We search 9 crystals of four elements for a crystal with a formation energy of -2.5044 eV/atom, accepting deviations up to 0.1000 eV/atom. Each candidate is calculated separately with PBEsol in GPAW. The following table lists the mean atomic mass of each candidate, which is already known.

\begin{tabular}{lrr}
\hline
candidate & structure & mean atomic mass (u) \\
\hline
Y2ScBiO6 & R3 & 52.77 \\
YTiAl2O6 & R32 & 28.67 \\
Pt3IrSi3Ge & Pm & 116.79 \\
Sr2CuTeO6 & Fm-3m & 46.24 \\
AlGaAu2Se4 & I-4 & 100.82 \\
CsNaNiF4 & I4mm & 41.51 \\
Ti2FeSe2S2 & C2/m & 53.38 \\
Co4AgPdSn2 & R3m & 85.93 \\
LaTa2AgO7 & P4/mmm & 65.52 \\
\hline
\end{tabular}

For crystals of four elements, earlier results indicate that a higher mean atomic mass mostly comes with a higher formation energy, so the next candidate is picked accordingly.

For Y2ScBiO6, with which the search opens, the result is -2.9985 eV/atom.

This is too low, so the next candidate should have a higher mean atomic mass. We choose LaTa2AgO7, whose mean atomic mass is 65.52 u, and obtain -2.5401 eV/atom.

The crystal therefore matches the target within the tolerance and is the one the search was looking for.